For BeSe (zinc blende) I look for the pressure that brings the volume per atom to 15.0 Å³ within 0.1 Å³. The runs are LDA calculations done in VASP. For this question I am restricted to runs at 0, 5, 10 and 20 GPa.

I start at 0 GPa and obtain 16.5 Å³.

I next try 10 GPa, because the current value is too high and pressure lowers the volume per atom. The run gives 15.0 Å³. With this value inside the tolerance, the search is complete after two runs.